Finding the biaxial strain in the (010) plane that gives Ti2VSi3 (Amm2) its target volume per atom

This part of the work searches over biaxial strain in the (010) plane for Ti2VSi3 (Amm2) until its volume per atom matches 13.73 Å³ to within 0.01 Å³, using r2SCAN calculations in VASP 6.6.1. The available settings are -1, -0.5, 0, +0.5 and +1 %, and nothing in between can be run.

Starting from 0 %, we get 13.88 Å³.

So far the result is too high. Since stretching a crystal usually gives it more volume, we moved to -0.5 % next, and that gave 13.81 Å³.

The linear estimate from the two most recent runs is about -1.07 %, so we went to the nearest available setting, -1 %. That gives 13.74 Å³.

We are now within the tolerance of the target, so no further runs are needed. In total the search took three runs.